Which of 9 crystals of space group P4/mmm that contain tin has a maximum zone-centre phonon frequency without LO shift of 173.4 cm⁻¹, within 20.0 cm⁻¹? Maximum zone-centre phonon frequency without LO shift is calculated one candidate at a time with PBEsol in SIESTA.

Each candidate already has a calculated bulk modulus, listed below.

| candidate | bulk modulus (GPa) |
|---|---|
| AgAu2Sn | 120.7 |
| CuSnPF | 80.8 |
| MgSnS2 | 64.4 |
| SnPbSO2 | 101.3 |
| SrSn2PbO6 | 150.6 |
| SrCaSn2O6 | 153.5 |
| Sn2SeS | 58.8 |
| InCuSn2 | 63.0 |
| MgSnTe2 | 50.4 |

Among crystals of space group P4/mmm that contain tin, a higher bulk modulus has mostly gone with a higher maximum zone-centre phonon frequency without LO shift in earlier results. The choice follows this. Beginning with SrSn2PbO6, the result is 736.7 cm⁻¹. To bring the result down, MgSnS2 was tried, having a lower bulk modulus of 64.4 GPa. It gives 184.2 cm⁻¹. This is the crystal sought, found after two runs.